Among 8 crystals of space group P6_222, one with a formation energy within 0.02 eV/atom of -0.15 eV/atom is sought. Calculations with PBEsol in the unnamed code are run for one candidate at a time. The table below lists the mean nearest-neighbour distance of each candidate, taken from earlier calculations.

<table>
<tr><th>candidate</th><th>mean nearest-neighbour distance (Å)</th></tr>
<tr><td>MoSn2</td><td>2.881</td></tr>
<tr><td>MoPb2</td><td>2.953</td></tr>
<tr><td>Al2Si</td><td>2.723</td></tr>
<tr><td>VGe2</td><td>2.576</td></tr>
<tr><td>NbAl2</td><td>2.715</td></tr>
<tr><td>NbSi2</td><td>2.571</td></tr>
<tr><td>Mg2Co</td><td>2.613</td></tr>
<tr><td>Mg2Ni</td><td>2.617</td></tr>
</table>

The choice of candidates follows a pattern seen in earlier results for crystals of space group P6_222: a larger mean nearest-neighbour distance mostly comes with a higher formation energy.

For MoPb2, the first candidate, the result is 0.67 eV/atom.

That is too high, so a crystal with a smaller mean nearest-neighbour distance comes next: Mg2Ni, with 2.617 Å. It gives -0.15 eV/atom.

That makes it the crystal sought, and the search stops after two runs.